The task is to find which of 13 crystals of two elements has a shear modulus of 74.0 GPa, within 7.0 GPa. For this, the shear modulus of one candidate after another is calculated with revPBE, using SIESTA. Earlier calculations have provided the mean nearest-neighbour distance of all candidates. They are collected in the following table.

```
candidate           mean nearest-neighbour distance (Å)
Al2Rh (P4/mmm)                                    2.567
SiC (P6_3mc)                                      1.905
MoSb (CsCl type)                                  2.910
Mg4N (Pm-3m)                                      2.420
LaBi (NiAs type)                                  3.401
CoSi2 (fluorite)                                  2.334
CdPd (WC type)                                    2.857
NaBr (P6_3/mmc)                                   2.981
BaSr (CsCl type)                                  4.173
CdAu (WC type)                                    2.965
TiN (zinc blende)                                 2.001
NbIr3 (Cu3Au type)                                2.781
TaNb (Cmmm)                                       2.883
```

Earlier results for crystals of two elements show that those with a larger mean nearest-neighbour distance mostly have a lower shear modulus. This is used to guide the choice of the next candidate. A value of 62.4 GPa is obtained for Al2Rh, the first candidate. The result lies below the target. For this reason Mg4N is taken next, as its mean nearest-neighbour distance is smaller (2.420 Å). A value of 38.9 GPa is obtained. The result for Mg4N has moved away from the target, against the rule of thumb. So mean nearest-neighbour distance is not all that counts, and the search is continued. A smaller mean nearest-neighbour distance should bring the value up, so SiC is chosen, with 1.905 Å. Its result is 189.0 GPa. If a straight line is drawn through the last two results, the target is expected at a mean nearest-neighbour distance of about 2.300 Å. The closest candidate left is CoSi2 (2.334 Å), for which 63.9 GPa is obtained. The value is too low. The next candidate is therefore TiN, whose mean nearest-neighbour distance of 2.001 Å is smaller, and 78.7 GPa is found for it. With this crystal the target is reached, so no further candidates need to be calculated.